Among 10 crystals that contain silver, one with a transverse speed of sound of 1.01 km/s (tolerance 0.04 km/s) is sought. Each candidate is calculated in turn at the PBEsol level in VASP 6.6.1.

Values of volume per atom for each candidate, from earlier calculations, are listed below.

| candidate | structure | volume per atom (Å³) |
|---|---|---|
| AlCd2AgS4 | I-42m | 22.7 |
| Sc2CuAg | P4/mmm | 18.1 |
| Ag3PSe4 | Pmn2_1 | 23.3 |
| Sc4CuAg3 | Im-3m | 18.7 |
| Ca2AgSb | Heusler | 25.7 |
| LiAgH2 | Pmn2_1 | 10.2 |
| NbAg3S4 | P-43m | 26.1 |
| Sc3Ag2Ir | P-3m1 | 18.1 |
| Ca2InAgSe4 | I-42m | 30.8 |
| Ag4TeSe | Pc | 20.7 |

For crystals that contain silver, earlier results indicate that a larger volume per atom mostly goes with a lower transverse speed of sound. The next candidate is chosen on this basis.

1. Ag3PSe4 is calculated first and gives 1.43 km/s.
2. Above target. Next is NbAg3S4, with a larger volume per atom (26.1 Å³). Result: 1.84 km/s.
3. The result for NbAg3S4 moved away from the target, contrary to the rule of thumb, so the volume per atom is not the only factor. The search continues. Since the value is above the target, Ca2InAgSe4 is chosen next for its larger volume per atom of 30.8 Å³. It yields 1.02 km/s.

The result matches the target, which identifies this crystal as the one sought and ends the search.